The question was at which pressure the lattice parameter a of Ba2HfTiO6 (P4/mmm) would reach 5.61 Å, within 0.01 Å, and we answered it with PET-OMAD-S calculations in UPET. Only the settings 0, 3, 6 and 12 GPa are admissible for the calculations.

We started at 3 GPa and got 5.70 Å. Since pressure usually shortens the lattice parameters, and our value was too high, we went to 6 GPa next. It came out at 5.67 Å. From the last two runs, a linear estimate gave about 12.0 GPa. We could not run exactly there, so we took 12 GPa and got 5.61 Å. So we had hit the target within the tolerance and stopped.